This search looked for the pressure that gave NaZn2TlF6 (Pmm2) a minimum direct gap of 4.67 eV, within 0.01 eV. The minimum direct gap was calculated with SCAN, using VASP. The atomic positions and cell shapes came from an earlier relaxation with PBEsol. Runs were possible only at the settings 0, 2.5, 5 and 7.5 GPa, so the calculations were limited to these values.

At 0 GPa, the first calculation gave 4.85 eV. Since the first run had been at the end of the available settings and its value was too high, the remaining candidates all lay on one side. Running 5 GPa next gave 4.79 eV.

The last step had gone in the right direction but not far enough, so the next run was at 7.5 GPa, further on. This gave 4.67 eV. This met the target of 4.67 eV within the tolerance, so the search was complete.